Search of crystals that contain lithium by minimum direct gap

Which of 8 crystals that contain lithium has a minimum direct gap of 1.870 eV, within 0.200 eV? The minimum direct gap is calculated for one candidate at a time, with r2SCAN in GPAW 26.7.0. The formation energy of every candidate is known from earlier calculations. Here they are.

```
candidate       structure  formation energy (eV/atom)
Li7Cu2N3             R-3m                     -0.3669
LiCdAs       half-Heusler                     -0.5865
Li2HgSiTe4          I-42m                     -0.5458
Li2CN2             I4/mmm                     -0.7647
LiBr          zinc blende                     -1.8327
LiAlSe2               R3m                     -1.1274
SrLi4Se2Br2        P4/mmm                     -1.6856
LiAlO2                R3m                     -2.8175
```

The rule for crystals that contain lithium is simple. A higher formation energy mostly comes with a smaller minimum direct gap. So formation energy guides the search.

1. We begin with LiAlSe2 and get 1.292 eV.
2. The value is too low. A lower formation energy should help, so we try LiBr (-1.8327 eV/atom). It gives 5.609 eV.
3. Above the target. The next candidate, SrLi4Se2Br2, has a higher formation energy of -1.6856 eV/atom. It gives 3.132 eV.

Answer: none. After three runs, the wanted formation energy should fall between -1.6856 eV/atom and -1.1274 eV/atom. None of the remaining candidates has a formation energy in that interval. The nearest result was LiAlSe2's, at 1.292 eV.